At what biaxial strain in the (110) plane does GeS2 (I-42d) have a mean nearest-neighbour distance of 2.2264 Å, within 0.0007 Å? r2SCAN runs in the unnamed code are used to find out. The available settings are -1.2, 0, +1.2 and +2.4 %, and nothing in between can be run.

A first calculation at 0 % returns 2.2279 Å. So far the result is too high, and stretching a crystal usually moves its atoms apart. That points to -1.2 %, which gives 2.2243 Å. The search ends without a match. Between the neighbouring settings -1.2 % and 0 % the target of 2.2264 Å is crossed, yet both results miss the tolerance. 0 % comes closest, at 2.2279 Å. Linear interpolation puts the target near -0.5 %.